Among 8 films with (0001) faces, one is sought whose electron affinity lies within 0.100 eV of 4.040 eV. The electron affinity is obtained candidate by candidate from PBEsol calculations in SIESTA. The crystal structures had previously been relaxed with PBE.

The following table gives, for each candidate, the band gap as found in earlier calculations.

| candidate | crystal structure | film | band gap (eV) |
|---|---|---|---|
| Si3N4(0001) | P6_3/m | 7.3 Å | 1.73 |
| LiTaO3(0001) | R-3 | 4.8 Å | 4.38 |
| Ge3N4(0001) | P6_3/m | 7.8 Å | 0.63 |
| In2S3(0001) | R-3c | 6.0 Å | 1.26 |
| InCu3O2(0001) | R-3m | 6.5 Å | 0.90 |
| Ge(0001) | P6_3/mmc | 6.7 Å, H-capped | 0.47 |
| Y2O3(0001) | R-3c | 10.1 Å | 3.00 |
| GaInO3(0001) | R-3 | 14.3 Å | 1.50 |

In earlier results for films with (0001) faces, those with a larger band gap have mostly shown a smaller electron affinity. The search makes use of this.

Starting with In2S3(0001), one obtains 4.652 eV.

The value lies above the target, so Si3N4(0001), whose band gap of 1.73 eV is larger, is calculated next, giving 3.980 eV.

That result is within the tolerance, and this crystal is therefore the one sought.